In this section I look among 12 crystals of space group Amm2 that contain oxygen for one whose effective electron mass is 1.1 mₑ, to within 0.1 mₑ. Each candidate was calculated in turn with SCAN, using VASP. Before these calculations, I relaxed the structures with a different method, r2SCAN. The table below gives the band gap for each candidate, as obtained in earlier calculations.

| candidate | band gap (eV) |
|---|---|
| Zr3SiO8 | 3.984 |
| Zr3GeO8 | 3.248 |
| ZrHfSi2O8 | 3.498 |
| KLaHf2O6 | 4.030 |
| Ba3HfTi2O9 | 2.991 |
| ZrSiGe2O6 | 2.949 |
| Ca8Bi3AsO2 | 1.192 |
| SrTi2PbO6 | 2.731 |
| KYHf2O6 | 4.496 |
| SrTi2SnO6 | 2.094 |
| ZrHfGe2O6 | 2.777 |
| Ca8BiAs3O2 | 1.482 |

To choose among the candidates, I rely on a trend seen in earlier results for crystals of space group Amm2 that contain oxygen: where the band gap is larger, the effective electron mass is mostly larger as well.

The first candidate is ZrHfGe2O6, with an effective electron mass of 0.6 mₑ.

This is too low, so I turned to a crystal with a larger band gap: KYHf2O6, whose band gap is 4.496 eV. It gives 1.0 mₑ.

This is the crystal I was looking for, so the search ends here, after two runs.